## Screening crystals of space group Pm-3m for a target density

The task is to identify, among 10 crystals of space group Pm-3m, a crystal whose density equals 8.9 g/cm³ within 0.3 g/cm³. Calculations are performed with PBE+D3(BJ) in VASP for one candidate at a time. To guide the search, we use the mean atomic mass, which is known for each candidate and is shown below.

```
candidate  mean atomic mass (u)
Li3HS                     10.78
HCl4                      28.56
Ag                       107.87
Ge                        72.63
Ga                        69.72
Mo                        95.95
Ca                        40.08
Li3HSe                    20.16
Na3HSe                    29.79
Hf                       178.49
```

Among crystals of space group Pm-3m, a higher mean atomic mass has in earlier results mostly gone together with a higher density. The search uses this to decide which candidate to try.

For Li3HS, with which the search opens, the result is 1.8 g/cm³. Since the result lies below the target, we turn to a crystal with a higher mean atomic mass, namely Ag at 107.87 u. It gives 9.1 g/cm³. With this value inside the tolerance, the crystal sought has been found, and the search ends after two runs.